**NaGa2AgTe4 (I-4): the minimum direct gap as a function of the biaxial strain in the (001) plane**

This search looks for the biaxial strain in the (001) plane at which the minimum direct gap of NaGa2AgTe4 (I-4) equals 1.608 eV, with a tolerance of 0.005 eV. The calculations are done with GLLB-SC in GPAW. All structures had been relaxed with HSE06 before these calculations. Runs can be performed at -2.25, -1.5, -0.75 and 0 % and at no other settings.

A first calculation at 0 % yields 1.500 eV. A value too low at the extreme setting leaves settings on one side only. Of these, -1.5 % comes next. Its result is 1.573 eV. A linear estimate from the last two results puts the target near -2.22 %. The closest setting available, -2.25 %, gives 1.606 eV. With the target at 1.608 eV, the result falls within the tolerance. The search therefore stops.